Calculations with PBE in GPAW are used to identify which of 10 crystals that contain zinc reaches a band gap of 0.74 eV, within 0.06 eV, by taking the candidates one at a time. Before these calculations, the crystal structures had been relaxed with a different method, namely PBEsol.

The following table gives the known mean atomic mass of each candidate.

```
candidate,structure,mean atomic mass (u)
Mg2Zn3CdSe6,P3m1,69.25
MgZnNF,P3m1,30.67
ZnCu2SiS4,Pmn2_1,43.60
MgZnHg2S4,Pmm2,77.39
ZnHgSe2,R-3m,105.98
Sr3Ca3ZnAu2Hg,Amm2,104.30
ZnCu2SiTe4,I-42m,91.37
Zn3Pt2,P6_3/mmc,117.26
ZnSiN2,P3m1,30.37
ZnSiO3,C2/m,28.29
```

Earlier results for crystals that contain zinc show that those with a higher mean atomic mass mostly have a smaller band gap. This trend guides the choice of which candidate to try next.

We start with Sr3Ca3ZnAu2Hg, for which the calculation gives 0.00 eV. Because the last value is too low, the next candidate should have a lower mean atomic mass. MgZnHg2S4, at 77.39 u, is chosen and yields 0.75 eV. The calculation for MgZnHg2S4 gives 0.75 eV, which meets the target of 0.74 eV. In total, two runs were needed.